Tuning the mean nearest-neighbour distance of ScCo3P2 (P6/mmm) by shear strain between [1-100] and [0001]

To find the shear strain between [1-100] and [0001] at which the mean nearest-neighbour distance of ScCo3P2 (P6/mmm) comes to 2.3368 Å within 0.0010 Å, we ran PET-OMat-S calculations in UPET. Calculations could be set up at 0, +1.2, +2.4 and +3.6 % and at no other settings.

At +1.2 %, the first calculation gave 2.3452 Å. Because the value was too high and one run gave no direction, we made a second run at 0 %. It came out at 2.3541 Å. A linear estimate from the last two runs gave about +2.3 %. At +2.4 %, the nearest available setting, the result was 2.3364 Å. The value was within the tolerance, so we stopped after three runs.